## Finding the pressure that gives AlGaInN3 (Cmc2_1) a target minimum direct gap

At which pressure does the minimum direct gap of AlGaInN3 (Cmc2_1) reach 1.429 eV, within 0.010 eV? We answer this with PBEsol calculations in Quantum ESPRESSO. Keep in mind that runs are possible only at 0, 2.5, 5 and 10 GPa.

At 5 GPa, the starting point, the result is 1.490 eV. Since the result is too high and one run gives no direction, we add a run at 0 GPa. It gives 1.369 eV.

A straight line through the last two runs reaches the target at about 2.5 GPa. The nearest setting available is 2.5 GPa, and it gives 1.431 eV. Since this lies within the tolerance, we stop here.

The table below lists every run described above, in the order in which it was made.

| pressure (GPa) | minimum direct gap (eV) |
|---|---|
| 5 | 1.490 |
| 0 | 1.369 |
| 2.5 | 1.431 |